Finding the biaxial strain in the (0001) plane that sets the band gap of GaAlN2 (P3m1)

This search looks for the biaxial strain in the (0001) plane at which the band gap of GaAlN2 (P3m1) comes to 2.705 eV, within 0.008 eV. Each run uses PBE in Quantum ESPRESSO. Only the values -1.5, -0.75, 0, +0.75 and +1.5 % can be sampled in the calculations.

We start at 0 %. The result is 2.688 eV.

The result is below the target. A single run cannot show the direction, so the next run is at +1.5 %. It gives 2.550 eV.

The last step went the wrong way. The next run is at -1.5 %, on the other side, and gives 2.754 eV.

A straight line through the last two runs reaches the target at about -0.78 %. The nearest available setting is -0.75 %, which gives 2.727 eV.

We found no setting that fits. -0.75 % and 0 % are neighbouring settings, and their results bracket the target of 2.705 eV. Both fall outside the tolerance. 0 % gives the closest value, 2.688 eV. A straight line between the two results meets the target at about -0.33 %.